Using PET-OMat-S in UPET, the defect formation energy is calculated for one candidate after another, in order to find which of 14 gallium vacancies reaches 6.82 eV within 0.30 eV.

Earlier calculations provide the outward shift of the neighbours for every candidate, as shown below.

```
candidate	crystal structure	defect	mean outward shift of neighbours (Å)
GaTe	–	Ga vacancy (site 3 of 3), sheet, cell of 35 atoms	-0.2
Ga3SbAs2	P3m1	Ga vacancy (site 1 of 6), cell of 47 atoms	-0.2
Ga2CuAgO4	P-6m2	Ga vacancy, cell of 31 atoms	0.1
AlGa5Sb2As4	Cm	Ga vacancy (site 4 of 5), cell of 23 atoms	-0.1
Ga3In3SbAs5	P3m1	Ga vacancy (site 1 of 3), cell of 35 atoms	-0.1
CaGa2	P6_3/mmc	Ga vacancy, cell of 23 atoms	0.0
GaPbBO4	Pnma	Ga vacancy, cell of 27 atoms	0.1
GaAlN2	P3m1	Ga vacancy, cell of 35 atoms	0.2
GaIn2Sb3	P3m1	Ga vacancy, cell of 23 atoms	-0.2
AlGaO3	Cm	Ga vacancy (6-fold site), cell of 29 atoms	0.2
Ga5InAs5P	P3m1	Ga vacancy (site 5 of 5), cell of 35 atoms	-0.6
GaSe	–	Ga vacancy (site 1 of 3), sheet, cell of 35 atoms	-0.4
Ga3AlN4	P3m1	Ga vacancy (site 2 of 3), cell of 31 atoms	0.2
Ga6Sb3As2P	Pm	Ga vacancy (site 2 of 6), cell of 23 atoms	-0.3
```

The choice is guided by earlier results for gallium vacancies: where the outward shift of the neighbours is larger, the defect formation energy is mostly higher as well. Starting with the Ga vacancy in Ga5InAs5P, the calculated defect formation energy is 1.79 eV. The result lies below the target. The next choice is therefore the Ga vacancy in GaTe, whose outward shift of the neighbours of -0.2 Å is larger. Its result is 1.50 eV. The value for the Ga vacancy in GaTe departs from the target, contrary to expectation from the outward shift of the neighbours. Other factors evidently play a part. The search proceeds. As the value falls short of the target, the next candidate should have a larger outward shift of the neighbours. This is the Ga vacancy in AlGaO3, at 0.2 Å, which gives 9.13 eV. As the value exceeds the target, the next candidate should have a smaller outward shift of the neighbours. This is the Ga vacancy in CaGa2, at 0.0 Å, which gives 1.55 eV. To raise the result, the search moves to a larger outward shift of the neighbours: the Ga vacancy in Ga2CuAgO4, with 0.1 Å, gives 7.08 eV. The result matches the target of 6.82 eV within the tolerance, so this crystal is the one looked for, found after five runs.